Which of 15 crystals of space group Cm has a band gap of 1.03 eV, within 0.10 eV? To find out, the band gap is calculated with LDA in SIESTA 5.4.2, one candidate at a time. The crystal structures used here had previously been brought to equilibrium with rev-vdW-DF2. The table below lists the mean atomic mass of each candidate, which is already known.

<table>
<tr><th>candidate</th><th>mean atomic mass (u)</th></tr>
<tr><td>MnNiI2Cl2</td><td>73.06</td></tr>
<tr><td>Ga3InS4</td><td>56.53</td></tr>
<tr><td>MgSnO2</td><td>43.75</td></tr>
<tr><td>AlB5N6</td><td>13.76</td></tr>
<tr><td>GaBi2SbTe6</td><td>137.50</td></tr>
<tr><td>SnPbO2</td><td>89.48</td></tr>
<tr><td>WMoTe2Se2</td><td>115.49</td></tr>
<tr><td>CdSn3O4</td><td>66.57</td></tr>
<tr><td>SrSn3O4</td><td>63.47</td></tr>
<tr><td>ZnSnO2</td><td>54.02</td></tr>
<tr><td>MgSn3O4</td><td>55.55</td></tr>
<tr><td>Sc4Te3S3</td><td>65.88</td></tr>
<tr><td>Ga3In5S8</td><td>64.98</td></tr>
<tr><td>B5SbN6</td><td>21.65</td></tr>
<tr><td>As4Te3S3</td><td>77.87</td></tr>
</table>

Among crystals of space group Cm, the mean atomic mass and the band gap tend to move in opposite directions in earlier results, so a higher mean atomic mass points to a smaller band gap. This helps decide where to look. The calculation begins with Sc4Te3S3 and returns 0.23 eV. The value lies below the target. A lower mean atomic mass is needed, and MgSnO2, with 43.75 u, gives 1.32 eV. Joining the last two results with a straight line points to a mean atomic mass of about 49.64 u. Among those still untried, ZnSnO2 (54.02 u) is nearest, and its result is 1.64 eV. The result for ZnSnO2 does not follow the rule of thumb and ends up further from the target. Clearly the mean atomic mass is not everything, and the search proceeds. Being too high, the result points towards a higher mean atomic mass, so SrSn3O4 is tried next. Its mean atomic mass is 63.47 u, and it yields 0.80 eV. That is too low, so the next candidate should have a lower mean atomic mass: MgSn3O4, with 55.55 u. It gives 1.19 eV. A straight line through the last two results puts the target at a mean atomic mass of about 58.80 u. Of the crystals left, Ga3InS4 comes closest with 56.53 u, and it gives 1.01 eV. That is within the tolerance, so this crystal is the one the search was looking for, found after six runs.